## Matching a required band gap within a set of crystals of two elements

Among 9 crystals of two elements, one is sought whose band gap equals 4.12 eV within 0.10 eV. The candidates are calculated one after the other with LAK in VASP 6.6.1. Prior to the calculations, each crystal structure had been relaxed with rev-vdW-DF2. The candidates are listed below together with their known mean atomic mass.

| candidate | mean atomic mass (u) |
|---|---|
| BN (Fmm2) | 12 |
| MnBr2 (CdI2 type) | 72 |
| SnBr2 (CdI2 type) | 93 |
| CoTe2 (P6_3/mmc) | 105 |
| ReTe2 (R3m) | 147 |
| FeSe (Cmme) | 67 |
| PbSe (Cmcm) | 143 |
| MoSe2 (CdI2 type) | 85 |
| PdTe2 (CdI2 type) | 121 |

The choice is guided by earlier results for crystals of two elements: where the mean atomic mass is higher, the band gap mostly takes a smaller value. Starting with FeSe, the calculated band gap is 0.18 eV. To raise the result, the search moves to a lower mean atomic mass: BN, with 12 u, gives 4.07 eV. The result matches the target of 4.12 eV within the tolerance, so this crystal is the one looked for, found after two runs.